Which of 11 crystals of space group C2 that contain oxygen has a minimum direct gap of 5.080 eV, within 0.100 eV? We calculate minimum direct gap for one candidate at a time, at the HSEsol level with VASP 6.6.1. Prior to these calculations, the geometries were relaxed using PBE. Known values of mean atomic mass for all candidates are given in the following table.

| candidate | mean atomic mass (u) |
|---|---|
| LuInSi2O7 | 41.6 |
| Au2SbAsO8 | 59.9 |
| Al3As2PO12 | 25.2 |
| ScInSi2O7 | 29.8 |
| Au2BiAsO8 | 67.2 |
| LuYSi2O7 | 39.3 |
| GeCO4 | 24.8 |
| Si2SnO6 | 30.1 |
| SnSiO4 | 35.1 |
| MgSc6HfO12 | 33.2 |
| SiGe2PbO8 | 42.4 |

Among crystals of space group C2 that contain oxygen, a higher mean atomic mass has mostly gone with a smaller minimum direct gap in earlier results. The choice of candidates follows this trend.

First in line is SnSiO4, with a minimum direct gap of 4.458 eV.

Next is ScInSi2O7, whose mean atomic mass of 29.8 u is lower. Its result is 5.139 eV.

With this, the crystal sought is found after two runs.